**Identifying a crystal with a target change in volume per atom among point defects in crystals that contain selenium**

Which of 12 point defects in crystals that contain selenium has a change in volume per atom of 3.85 %, within 0.20 %? We calculated the change in volume per atom with PBE+D3(BJ) in the unnamed code, one candidate at a time.

The following table gives the distance to the site's neighbours of the candidates, taken from earlier calculations.

```
candidate    crystal structure                                                                defect  mean distance to neighbours (Å)
Ti3SeS5                   P3m1                                            As-doped, cell of 36 atoms                             2.58
HfSe2                CdI2 type                                            Nb-doped, cell of 27 atoms                             2.62
Hf2Sn2Se3S5                 Cm                                             P-doped, cell of 24 atoms                             2.56
PtSnSeS3                  P3m1  As-doped, −0.8% biaxial strain in the (0001) plane, cell of 24 atoms                             2.71
NbWTe2Se2                 P3m1                                            Bi-doped, cell of 24 atoms                             2.91
NbMoSeS3                  P3m1                                            Br-doped, cell of 24 atoms                             2.61
PtSeS                     C2/m                                                              12.5% Sb                             2.65
GeSnSe2S2                   Pm                                            Bi-doped, cell of 24 atoms                             2.79
WMo3Se6S2                   Cm                                            Bi-doped, cell of 24 atoms                             2.71
NbWTeSe3                  P3m1                                             V-doped, cell of 24 atoms                             2.61
NbWSeS3                   P3m1                                            Br-doped, cell of 24 atoms                             2.60
WMoSe2S2                  P3m1                                            Fe-doped, cell of 24 atoms                             2.40
```

Among point defects in crystals that contain selenium, a larger distance to the site's neighbours has mostly been found together with a larger change in volume per atom in earlier results, and the selection of candidates was guided accordingly.

For Bi-doped GeSnSe2S2, the first candidate, the calculation yields 2.65 %. As the result falls short of the target, we turned to a crystal with a larger distance to the site's neighbours, namely Bi-doped NbWTe2Se2 (2.91 Å), which yields 3.79 %. As this value matches the target within the tolerance, the search ends with this crystal, after two runs in total.